Which of these 11 crystals of two elements has a minimum direct gap of 0.531 eV, to within 0.080 eV? We work through them one at a time with HSE06 in VASP 6.6.1. We did not relax the structures again here. They come from an earlier relaxation with r2SCAN.

Each candidate's mean atomic mass is known in advance and given below.

\begin{tabular}{lrr}
\hline
candidate & structure & mean atomic mass (u) \\
\hline
PbTe & NiAs type & 167.40 \\
Mg3As2 & P-3m1 & 44.55 \\
GaN & R3m & 41.87 \\
SiTe2 & I-42d & 94.43 \\
InO & I4/mmm & 65.41 \\
CrSi2 & P6\_222 & 36.06 \\
GaAs & wurtzite & 72.32 \\
SiGe3 & R3m & 61.49 \\
SiGe & Imm2 & 50.36 \\
ZnO & R3m & 40.69 \\
Ga2O3 & Ia-3 & 37.49 \\
\hline
\end{tabular}

Earlier results tell us that for crystals of two elements, the minimum direct gap is mostly smaller when the mean atomic mass is higher. That guides the choice here. We start with SiGe3, which gives 1.097 eV. To bring the value down we choose a higher mean atomic mass: GaAs has 72.32 u and gives 1.379 eV. This goes against our rule of thumb: GaAs took us away from the target. So the mean atomic mass is only a rough guide, and the search goes on. To bring the value down we choose a higher mean atomic mass: SiTe2 has 94.43 u and gives 2.255 eV. The result for SiTe2 moved away from the target, against the rule of thumb, so the mean atomic mass is not all that counts. We carry on with the search. To bring the value down we choose a higher mean atomic mass: PbTe has 167.40 u and gives 0.525 eV. That is close enough to 0.531 eV, and this crystal is the one we were after.